We search 12 crystals that contain hydrogen for a density of 17.6 g/cm³, within 0.5 g/cm³. Each candidate needs its own calculation. These use PBE in the unnamed code. Each candidate comes with a known mean atomic mass. Here are the values.

\begin{tabular}{lrr}
\hline
candidate & structure & mean atomic mass (u) \\
\hline
MoH6 & Cmmm & 14.57 \\
OsH2 & P4/mmm & 64.08 \\
Mg8H & I-4m2 & 21.72 \\
In3B2H3 & P4/mmm & 46.14 \\
LiH & C2/c & 3.97 \\
BeH & zinc blende & 5.01 \\
EuH4 & P6/mmm & 31.20 \\
Zn2H3 & R-3m & 26.76 \\
MgSiH2O4 & Pm & 14.80 \\
VH2 & fluorite & 17.65 \\
PtH & NiAs type & 98.04 \\
Na3BiH6 & Im-3m & 28.40 \\
\hline
\end{tabular}

We know something about crystals that contain hydrogen from earlier results. Their mean atomic mass and density mostly rise together. So a candidate with a higher mean atomic mass likely has a higher density. We start with Mg8H. The result is 1.7 g/cm³. This is too low. So we pick a crystal with a higher mean atomic mass: OsH2, with 64.08 u. It gives 13.8 g/cm³. We are below the target. Next is PtH, with a higher mean atomic mass of 98.04 u. Its result is 17.6 g/cm³. This crystal meets the tolerance. The search ends after three runs.